**Which of the films that contain germanium has the wanted work function**

We are looking for a crystal among 12 films that contain germanium whose work function is 4.260 eV, give or take 0.030 eV. Each candidate is calculated separately with r2SCAN in GPAW 26.7.0. From earlier calculations we already know the mean nearest-neighbour distance of every candidate. The values are collected here:

| candidate | crystal structure | film | mean nearest-neighbour distance (Å) |
|---|---|---|---|
| TiGe2(010) | Fddd | 10.7 Å | 2.60 |
| CoNiSiGe(110) | Pmm2 | 8.9 Å | 2.32 |
| LaRhGe3(100) | I4mm | 4.4 Å | 2.61 |
| SrGe2(11-20) | CdI2 type | 8.2 Å | 2.77 |
| VWSi2Ge2(110) | P4/mmm | 4.6 Å | 2.52 |
| ZrTiSi2Ge2(100) | C2 | 4.4 Å | 2.50 |
| PdGe(010) | Pnma | 7.1 Å | 2.46 |
| MoSiGe(010) | Fdd2 | 4.4 Å | 2.51 |
| Pt2SiGe(100) | Pmn2_1 | 7.3 Å | 2.40 |
| GeC(001) | rock salt | 15.2 Å | 2.15 |
| Mo2Si3Ge(010) | Amm2 | 9.1 Å | 2.54 |
| CuGeAsSe(11-20) | R3m | 5.9 Å | 2.38 |

Within films that contain germanium, earlier results link the two properties. Crystals with a larger mean nearest-neighbour distance mostly have a smaller work function, and we pick the next candidate with this in mind.

The search begins with VWSi2Ge2(110). Its work function is 4.522 eV. Since the result is too high, the next candidate should have a larger mean nearest-neighbour distance. We take LaRhGe3(100) (2.61 Å) and get 4.241 eV. Its value is close enough to 4.260 eV, which makes it the crystal we wanted. The search took two runs.